Finding the share of Mg replaced by Cd that gives MgZnO2 (Pmmm) the wanted density

Using PBEsol in VASP, I searched for the share of Mg replaced by Cd at which the density of MgZnO2 (Pmmm) equals 6.85 g/cm³, within a tolerance of 0.10 g/cm³. As it stands, we can compute results at 0, 33.3, 66.7 and 100 % and at no other settings.

The calculation at 100 %, the first of the series, gave 7.63 g/cm³. With the extreme setting of the first run giving too high a result, every remaining candidate lay on a single side of it. Of these, 33.3 % was tried next, and the calculation returned 6.11 g/cm³. The last two runs, joined by a straight line, suggest about 66 %. At 66.7 %, the nearest setting available, the result was 6.85 g/cm³. As this is within the tolerance, no further runs were needed. The search took three runs in total.